PET-OMat-S calculations in UPET 0.3.1 locate the shear strain between [001] and [010] that gives HfTiSi3Ge (C2) a mean nearest-neighbour distance of 2.6034 Å, within 0.0008 Å. The setup permits calculations at 0, +1.5, +3 and +4.5 % and at no other settings.

A first calculation at +3 % returns 2.6053 Å. With the value too high and only one run done, we test +4.5 % to find the direction. It returns 2.6012 Å. The search ends without a match. Settings +3 % and +4.5 % are neighbours and bracket the target of 2.6034 Å, yet both results fall outside the tolerance. Setting +3 % comes closest with 2.6053 Å. Linear interpolation between the two places the target at about +3.7 %.